Among 11 crystals that contain molybdenum, we searched for one with a formation energy of −1.181 eV/atom, within 0.020 eV/atom, calculating one candidate at a time with UPET at the PET-MAD-S 1.6+D3(BJ) level.

The following table collects the volumes per atom of the candidates, which are known from earlier calculations.

```
candidate          volume per atom (Å³)
W2MoSe2S4 (Cm)                   18.730
Mo2SeS3 (P2_1/m)                 18.550
WMoSe4 (P-6m2)                   20.764
MgMoN2 (P6_3/mmc)                 9.493
Mo3Se2S4 (Cm)                    18.762
Mo3Se2S4 (P1)                    18.846
Mo2TeSe3 (Pmc2_1)                21.932
WMoS4 (Cm)                       17.780
TiMo3Se2S6 (Cm)                  18.700
Mo4Se5S3 (P3m1)                  19.585
MoTeS (Cm)                       21.819
```

For crystals that contain molybdenum, earlier results indicate that the formation energy is mostly higher where the volume per atom is larger. We use this to guide the choice. The search starts with Mo2TeSe3, which yields a formation energy of −0.630 eV/atom. As the result is too high, MgMoN2 was taken next because of its smaller volume per atom, 9.493 Å³, and it gives −1.173 eV/atom. Since this lies within the tolerance, this crystal is the one that was looked for, and two runs were needed in all.